For ZrHfSn2S8 (C2/m), the biaxial strain in the (001) plane is sought at which the strain normal to the plane comes to -1.0 %, with a tolerance of 0.1 %. Each run is a PBEsol calculation in VASP. Calculations are available only at -2.4, -1.2, +1.2 and +2.4 %.

The initial run is made at -2.4 % and gives 1.1 %. It is known that a crystal that is stretched in a plane usually gets thinner across it. Given a result that is too high, the search continued with -1.2 %, which gave 0.5 %. Since the last step did not go far enough, the setting is advanced to +1.2 %, which yields -0.5 %. A straight line through the last two runs reaches the target at about +2.4 %. The nearest available setting is +2.4 %, which gives -1.0 %. This satisfies the tolerance around the target -1.0 %, and the search concludes after four runs.